Here is how I looked for the strain along [010] under uniaxial stress that brings the uniaxial stress of Ge4Se3S (Pm) to -1.313 GPa, within 0.100 GPa. All runs used r2SCAN+rVV10 in VASP 6.6.1. For the setting itself, the options are limited to -2, -1, +1 and +2 %.

First I tried -1 % and got -0.613 GPa.

With the current value too high, and given that more stretching needs more tensile stress, the sensible next step was -2 %. It produced -1.248 GPa.

This lands close enough to the target of -1.313 GPa, and the search ended after two runs.